A search among crystals that contain nitrogen for a target mean nearest-neighbour distance

Calculations with PET-OMAD-S+D3(BJ) in UPET are used to find, among 11 crystals that contain nitrogen, a crystal with a mean nearest-neighbour distance of 1.973 Å, within 0.020 Å. The candidates are treated one at a time.

For all candidates, the mean atomic mass is known in advance and is given below.

| candidate | structure | mean atomic mass (u) |
|---|---|---|
| ZnSiN2 | P3m1 | 30.4 |
| NbN | I4_1md | 53.5 |
| PNO | Cc | 20.3 |
| AlGa3B4As4N4 | P-6m2 | 39.7 |
| Sc5AlN6 | P-6m2 | 28.0 |
| ScGaN2 | Pmn2_1 | 35.7 |
| ScAlB10N12 | Imm2 | 14.5 |
| HfSiGeN4 | Pm | 47.9 |
| Sc2Al3Ga2N7 | Cm | 29.2 |
| Sc2GaInN4 | C2/m | 41.3 |
| AlBN2 | P-4m2 | 16.5 |

Among crystals that contain nitrogen, a higher mean atomic mass has generally been found to accompany a larger mean nearest-neighbour distance in earlier results. The selection of candidates is guided accordingly.

As the first candidate, PNO is calculated, yielding a mean nearest-neighbour distance of 1.581 Å. The result is below the target, which points to a crystal with a higher mean atomic mass. For Sc2GaInN4, with a mean atomic mass of 41.3 u, the value obtained is 2.177 Å. The straight line defined by the last two results reaches the target at a mean atomic mass of approximately 34.1 u. The next calculation is therefore made for ScGaN2, whose mean atomic mass of 35.7 u is closest, and gives 1.967 Å. The result matches the target of 1.973 Å within the tolerance, so this crystal is identified as the one sought.